At what strain along [0001] under uniaxial stress does the mean nearest-neighbour distance of MgZnSe2 (P-6m2) reach 2.4980 Å, within 0.0008 Å? Calculations with PBEsol in VASP answer this. The choice of setting is limited to 0, +1, +2 and +3 %.

The first calculation is done at 0 %. It gives 2.5134 Å. The first run sat at the edge of the available settings. It came out too high. Settings on only one side are left to try. The run with +2 % gives 2.5025 Å. A linear estimate from the last two runs puts the target near +2.8 %. The run is made at +3 %, the closest available setting. The result is 2.4976 Å. This is within the tolerance of the target. The search ends.